**Selecting among crystals of three elements by formation energy**

Using PBEsol in Quantum ESPRESSO, we calculate the formation energy of 10 crystals of three elements one by one until we find a value within 0.10 eV/atom of -3.15 eV/atom.

The table below lists the mean nearest-neighbour distance of each candidate, taken from earlier calculations.

| candidate | structure | mean nearest-neighbour distance (Å) |
|---|---|---|
| NiPdSi4 | R-3m | 2.365 |
| BaMn4O8 | R-3m | 1.974 |
| Ti3WO8 | P2/m | 1.940 |
| Ca2SiO4 | I4/mmm | 1.935 |
| Au2PdSn | Heusler | 2.831 |
| Ga3In2Sb5 | R3m | 2.689 |
| KClF4 | I4/mcm | 1.969 |
| Cd3Te2Se | Imm2 | 2.699 |
| ZnCd2Te3 | Cmc2_1 | 2.694 |
| ScTlF4 | P4/mmm | 2.176 |

We rely on a trend seen earlier for crystals of three elements: where the mean nearest-neighbour distance is larger, the formation energy is mostly higher as well. This helps decide which candidate comes next. The calculation for KClF4, our first candidate, returns -1.53 eV/atom. To bring the value down toward the target, we try a smaller mean nearest-neighbour distance. Ca2SiO4, at 1.935 Å, gives -3.06 eV/atom. That meets the requirement, and this crystal is the one the search was after. The search took two runs.